# Search among crystals of space group R-3 for a given Young's modulus

Goal: find one of 11 crystals of space group R-3 with a Young's modulus of 265.2 GPa, within 10.0 GPa. Candidates are calculated one by one with r2SCAN in the unnamed code.

The table lists the formation energy of each candidate from earlier calculations.

\begin{tabular}{lr}
\hline
candidate & formation energy (eV/atom) \\
\hline
Al3GaO6 & -2.91 \\
Li2NbBiO6 & -2.04 \\
Li2TaNbO6 & -2.85 \\
ScAl3O6 & -3.32 \\
CoPtCl6 & -0.71 \\
CoPtF6 & -1.85 \\
Ca2ScBiO6 & -2.65 \\
MnCoF6 & -2.55 \\
GaInO3 & -1.93 \\
Pd3PtSe8 & -0.27 \\
CoPtBr6 & -0.52 \\
\hline
\end{tabular}

For crystals of space group R-3, earlier results link the two properties. Those with a higher formation energy mostly have a lower Young's modulus. The next candidate is chosen on this basis.

First we calculate Al3GaO6. The Young's modulus is 317.3 GPa.

Too high. We pick a candidate with a higher formation energy, MnCoF6 (−2.55 eV/atom). The result is 78.4 GPa.

A straight line through the last two results points to a formation energy of about −2.83 eV/atom. So Li2TaNbO6, with −2.85 eV/atom, is next. This gives 259.7 GPa.

This is the crystal the search looked for.